Control of band gap in HfO2 (Pnma) by biaxial strain in the (100) plane

The aim is to find the biaxial strain in the (100) plane that brings the band gap of HfO2 (Pnma) to 3.844 eV with a tolerance of 0.010 eV. Calculations are carried out at the r2SCAN level in VASP. The search is restricted to the discrete settings -2.25, -1.5, -0.75 and 0 %.

Starting at 0 %, we obtain 3.944 eV.

The starting setting lay at the end of the available range and produced a value that was too high. Only settings on one side are thus admissible, and −0.75 %, tested next, gives 3.843 eV. As this matches 3.844 eV within the tolerance, the procedure is complete after two runs.